The aim of this part was to find the strain along [0001] under uniaxial stress at which the density of YScN2 (P3m1) reached 5.07 g/cm³, within 0.01 g/cm³. To answer this, calculations were run with PBE in Quantum ESPRESSO. For this question, the available settings were 0, +1, +2 and +3 %, and each run used one of these values.

A first run was made at +1 %. It gave 5.10 g/cm³.

At this point the value was too high. From physics, stretching a crystal usually lowers its density. Following this, +2 % was run next and gave 5.07 g/cm³.

This met the target of 5.07 g/cm³ within the tolerance, so the search was complete.